Finding the share of Ge replaced by Si at which PdGe (Pnma) reaches a set mean nearest-neighbour distance

Aim: find the share of Ge replaced by Si at which the mean nearest-neighbour distance of PdGe (Pnma) reaches 2.4731 Å, within 0.0030 Å. Calculations with PET-OMAD-S in UPET 0.3.1 answer this. Only the settings 0, 25, 50, 75 and 100 % can be computed.

At 75 %, the first run gives 2.4457 Å. The result lies below the target. A second run at 25 % is needed to find the direction. It gives 2.4737 Å. This matches 2.4731 Å within the tolerance. The search stops after two runs. Exactly 2.4731 Å lies at about 26.1 %, interpolated between the runs.